Using rev-vdW-DF2 in VASP, we search for the pressure at which the minimum direct gap of GeSn3O4 (C2/m) lies within 0.010 eV of 1.675 eV. We are restricted to the settings 0, 1.5, 3, 4.5 and 6 GPa, and no other runs can be performed.

Our first run is made at 3 GPa, and it gives 1.815 eV. Because the value is too high and one point fixes no direction, we take a second point at 0 GPa, where we find 1.953 eV.

If the last two results are joined by a straight line, the target falls at about 6.0 GPa. We calculate at 6 GPa, the available setting nearest to it, and get 1.679 eV. Since this is close enough to the target of 1.675 eV, no further runs are needed.